The question is at which share of Ti replaced by Zr the lattice parameter c of TiB2 (P6/mmm) reaches 3.43 Å, within 0.02 Å. Calculations with PBEsol in VASP provide the answer. Only the settings 0, 33.3, 66.7 and 100 % can be examined, as the runs are restricted to these values.

A first run at 33.3 % produces 3.32 Å. Since the value falls short of the target and one run gives no indication of direction, the next calculation is placed at 100 %, yielding 3.51 Å.

A straight line through the last two results reaches the target at about 72 %. The nearest available setting is 66.7 %, which gives 3.42 Å. That result falls within the tolerance, which brought the search to an end.